Step by step: choosing the strain along [110] under uniaxial stress for a wanted volume per atom in Al2NiO4 (spinel)

For Al2NiO4 (spinel), we looked for the strain along [110] under uniaxial stress at which the volume per atom was 9.790 Å³, give or take 0.006 Å³. We ran PET-OMat-S in UPET at one setting after another. We could only run calculations at -1.5, -0.75, 0, +0.75 and +1.5 %, so we limited the search to these settings.

As a starting point we chose 0 %. The result was 9.735 Å³. At this point the value was too low. We knew that stretching a crystal usually gives it more volume, so we chose +0.75 % as the next setting, on the side that this pointed to. It gave 9.761 Å³. We drew a straight line through the last two results. It crossed the target at about +1.59 %, so we ran the nearest available setting, +1.5 %, and got 9.787 Å³. That result fell within the tolerance of the target, and we ended the search after three runs.